Using VASP with PBEsol, we determine the biaxial strain in the (0001) plane at which the volume per atom of LaPd2 (P6/mmm) comes to 21.74 Å³, allowing a tolerance of 0.02 Å³. Runs are limited to -2, -1, 0, +1 and +2 %, and no intermediate settings are available.

A first calculation is made at 0 % and gives 21.70 Å³. Physically, stretching a crystal usually gives it more volume. As the value so far is too low, the next run was made with +2 %, which yields 21.97 Å³. The target is bracketed by the runs at 0 % and +2 %. A calculation at +1 %, in between, yields 21.79 Å³. The settings 0 % and +1 % are neighbours, and their results bracket the target of 21.74 Å³. Neither result is within the tolerance, so no setting satisfies the search. The best available is 0 %, which gives 21.70 Å³, while a linear estimate places the target at about +0.4 %.

A summary of these runs, in the order in which they were performed, is given in the following table.

```
strain (%)	volume per atom (Å³)
0	21.70
2	21.97
1	21.79
```